Task: find the strain along a shortest lattice vector under uniaxial stress at which CdSnSe2 (single layer) has a mean nearest-neighbour distance of 2.634 Å (tolerance 0.001 Å). Method: PBEsol, in VASP. Only the settings 0, +0.75, +1.5 and +3 % are available for calculation.

Starting at 0 %: 2.625 Å. It is known that stretching a crystal usually moves its atoms apart. With the value too low, the search moves to +1.5 %, which gives 2.629 Å. A straight line through the last two runs reaches the target at about +3.37 %. The nearest available setting is +3 %, which gives 2.634 Å. The target is 2.634 Å, and this result is within the tolerance. Total: three runs.

The runs, in order of execution:

| strain (%) | mean nearest-neighbour distance (Å) |
|---|---|
| 0 | 2.625 |
| 1.5 | 2.629 |
| 3 | 2.634 |